**On the volume per atom of crystals of space group Imm2 and the search for a target value**

A crystal with a volume per atom of 19.663 Å³ within 0.600 Å³ is sought among 10 crystals of space group Imm2. The calculations, performed one candidate at a time, employ r2SCAN+rVV10 in the unnamed code. The candidates and their known mean atomic mass are listed as follows.

```
candidate   mean atomic mass (u)
ZnCd2O3                     56.4
Zn5TeSe3S                   72.3
Al3As2P                     43.6
Sc2GeTe3Se                  89.2
BaTi2PbO6                   53.6
SiSn                        73.4
Nb3MoS8                     52.6
In3As2P                     87.5
YSc2In2N5                   47.8
Ga3As2P                     65.0
```

Within crystals of space group Imm2, a higher mean atomic mass has mostly been found together with a larger volume per atom in previous results, and this observation informs which candidate is examined next.

For the first candidate, Zn5TeSe3S, the calculation yields 22.867 Å³. This result is too high, so a crystal with a lower mean atomic mass is chosen next: Ga3As2P, with a mean atomic mass of 65.0 u. It gives 21.653 Å³. From a straight line through the last two results, a mean atomic mass of about 53.0 u is expected to meet the target. The remaining candidate nearest to this is Nb3MoS8, at 52.6 u, giving 19.335 Å³. With this result, the desired crystal has been found after three runs in total.